**Target band gap among crystals with the zinc-blende structure**

Which of 10 crystals with the zinc-blende structure has a band gap of 2.81 eV, to within 0.10 eV? Calculations with rSCAN in VASP, one candidate at a time, answer this. From previous calculations, the volume per atom of each candidate is as follows.

| candidate | volume per atom (Å³) |
|---|---|
| BeTe | 22.6 |
| BN | 5.9 |
| AlAs | 22.8 |
| AlP | 20.4 |
| ScN | 14.5 |
| NiSb | 22.6 |
| HgSe | 29.7 |
| ZnS | 19.5 |
| SiGe | 21.4 |
| ZnO | 11.8 |

Earlier results for crystals with the zinc-blende structure show that those with a larger volume per atom mostly have a smaller band gap, which guides the choice.

Starting with AlP, the result is 1.91 eV. Since the value is too low, a crystal with a smaller volume per atom comes next. That is ScN, at 14.5 Å³, and it yields 2.80 eV. This crystal is the one sought, which ends the search after two runs.